The aim is to find, among 15 crystals that contain phosphorus, one with a density of 8.36 g/cm³ to within 0.20 g/cm³. Candidates are calculated one after another using PBE+D3(BJ) in VASP 6.6.1. Known values of the mean atomic mass for all candidates appear in the table below.

| candidate | mean atomic mass (u) |
|---|---|
| Ga2PBr (R3m) | 62.6 |
| In3Sb2P (I-4m2) | 103.2 |
| Al3InAs2P2 (C2) | 50.9 |
| AgPH2O2 (C2/m) | 28.8 |
| GeSn2Pb3P6 (P31m) | 93.1 |
| VPC2 (P6_3mc) | 26.5 |
| AlP2N3 (P-6m2) | 21.8 |
| InSbPN (P3m1) | 70.4 |
| TaPbPCl (P3m1) | 113.6 |
| NaMgP (P6_3mc) | 26.1 |
| Al2PBr (R3m) | 41.2 |
| TiPBr (P3m1) | 52.9 |
| AlInAsP (P3m1) | 61.9 |
| Ta2PBrN2 (Pc) | 83.5 |
| Al2SbPO8 (P222) | 27.9 |

For crystals that contain phosphorus, earlier results indicate that the density is mostly higher where the mean atomic mass is higher. This trend guides the choice.

1. First in line is InSbPN. Its calculated density is 5.18 g/cm³.
2. Too low a result leads to TaPbPCl, a candidate with a higher mean atomic mass (113.6 u). The calculation gives 8.37 g/cm³.

With this value inside the tolerance, the search is complete after two runs.